### Matching a target mean nearest-neighbour distance within a set of crystals of space group P3m1

We searched 12 crystals of space group P3m1 for a mean nearest-neighbour distance of 2.5683 Å (within 0.0200 Å). The mean nearest-neighbour distance of each candidate was computed in turn with PBE+D4 in CP2K 2026.2. For guidance we list the known mean atomic mass of each candidate:

```
candidate  mean atomic mass (u)
GaInAs2                    83.6
GaIn2As3                   87.4
LiGaO2                     27.2
Cd2PCl                     72.8
AlIn2AsN2                  59.9
Ga4SbAs3                   78.2
Al2InAs3                   65.6
GaIn2Sb3                  110.8
Al2AsP                     40.0
GaIn2P3                    65.4
Al2SbP                     51.7
Al2PN                      24.7
```

For crystals of space group P3m1, earlier results indicate that the mean nearest-neighbour distance is mostly larger where the mean atomic mass is higher. We rely on this when choosing candidates. We begin with GaIn2Sb3, whose mean nearest-neighbour distance comes out at 2.7530 Å. To bring the result down, we pick a crystal with a lower mean atomic mass, namely GaIn2As3 (87.4 u), and obtain 2.5547 Å. The result falls within the tolerance, so this is the crystal the search was after.